Tuning the band gap of Al2SbP (P3m1) by strain along [11-20] under uniaxial stress

Goal: find the strain along [11-20] under uniaxial stress at which the band gap of Al2SbP (P3m1) equals 0.851 eV to within 0.008 eV. Method: HSE06@PBE calculations in GPAW 26.7.0. The crystal structures were relaxed beforehand with a different method, PBEsol. The available settings are -3, -2, -1 and 0 %. Values between them cannot be run.

Starting at 0 %, the calculation gives 0.889 eV.
The result of the first run, made at the edge of the range of settings, was above the target. This leaves settings on one side only. Of these, -1 % is run next, with the result 0.849 eV.
This lies within the tolerance around the target, and the search is complete after two runs.
Interpolated between the runs, the setting that gives exactly 0.851 eV is about -0.95 %.